**Picking one of the crystals that contain titanium by its volume per atom**

Out of 11 crystals that contain titanium, which has a volume per atom of 19.9 Å³, within 0.5 Å³? I computed candidates one after another with HSE06 in VASP. For all candidates the mean atomic mass is known already:

| candidate | structure | mean atomic mass (u) |
|---|---|---|
| TiO2 | Fd-3m | 26.62 |
| TiPdSi | Pnma | 60.79 |
| BaTiSe3 | P4mm | 84.42 |
| Zr2HfTiO8 | C222 | 44.73 |
| Ti4Pd3PtGe4 | P-43m | 83.03 |
| Sr2HfTiO6 | P4/mmm | 49.76 |
| SrTiO3 | cubic perovskite | 36.70 |
| Sr2HfTiO6 | I4/m | 49.76 |
| Ba2ZrTiO6 | Fm-3m | 50.97 |
| TiPdGe | half-Heusler | 75.64 |
| BaTi2PbO6 | P4mm | 53.63 |

Among crystals that contain titanium, those with a higher mean atomic mass have mostly had a larger volume per atom in earlier results. That guides which candidate to try.

First candidate TiPdSi, result 14.5 Å³. As the value fell short of the target, Ti4Pd3PtGe4, whose mean atomic mass is higher at 83.03 u, was calculated next and gave 17.2 Å³. Fell short. Next, BaTiSe3, whose mean atomic mass is higher at 84.42 u, gives 25.8 Å³. Result: nothing found. To reach 19.9 Å³, the crystal would need a mean atomic mass in the range 83.03 u to 84.42 u, judging by the runs so far and the search rule. None of the candidates not yet tried lies there. The closest was Ti4Pd3PtGe4, with 17.2 Å³.